The question: at which biaxial strain in the (0001) plane does the strain normal to the plane of Cd2AsCl (P3m1) reach -1.285 %, within 0.200 %? Calculations with PBE in VASP answer it. Only the settings -2.4, -1.2, +1.2 and +2.4 % are open to us.

The search starts at +2.4 %, which gives -2.424 %. At this point the value is too low. A known fact helps here: a crystal that is stretched in a plane usually gets thinner across it. It points the search toward +1.2 %. The value for +1.2 % is -1.164 %. With -1.164 % at +1.2 %, the target of -1.285 % is met. The search ends after two runs.